This section follows a search for the shear strain between [010] and [001] that gives HfSnO4 (Cmmm) a mean nearest-neighbour distance of 2.061 Å, within 0.001 Å, the mean nearest-neighbour distance being calculated with PBEsol in VASP 6.6.1. Runs are possible at no settings other than 0, +1.5, +3 and +4.5 %, so the question can be answered only to within the spacing of this set.

At 0 %, the starting point, the result is 2.073 Å. The search began at an end of the available settings, where the result proved too high. With every remaining option on the opposite side, the natural next step was +1.5 %, and it produced 2.070 Å.

The last step went the right way but not far enough, so the next run goes further, to +4.5 %. It gives 2.061 Å. With this value inside the tolerance, the search comes to an end.